Calculations with GFN1-xTB in tblite seek the strain along [110] under uniaxial stress at which the mean nearest-neighbour distance of Sn (diamond) equals 2.806 Å, within 0.001 Å. The possible settings are -2.4, -1.6, -0.8 and 0 %. Values between them were not calculated.

A first calculation at 0 % yields 2.817 Å. The result so far was too high. Since stretching a crystal usually moves its atoms apart, the next run used -0.8 %. It gave 2.813 Å. The last two runs define a straight line. It meets the target at about -2.20 %. The next run is at -2.4 %, the nearest setting. The result is 2.806 Å. This is within the tolerance, and the search ended.